For BaTiO3 (R3m), the biaxial strain in the (0001) plane is sought at which the band gap equals 2.63 eV, within 0.01 eV. Calculations with PBE, carried out in CP2K, provide the answer. The available settings are restricted to -2, -1, 0, +1 and +2 %, and no intermediate values can be computed.

The first run, at 0 %, gives 2.59 eV.

This is too low. Since a single run does not show in which direction to proceed, a second run is made at +2 %. It gives 2.67 eV.

Drawing a straight line through the two most recent results, one expects the target at roughly +1.0 %. At +1 %, the nearest setting to this, the value is 2.63 eV.

It agrees with the target of 2.63 eV within the tolerance, which concludes the search.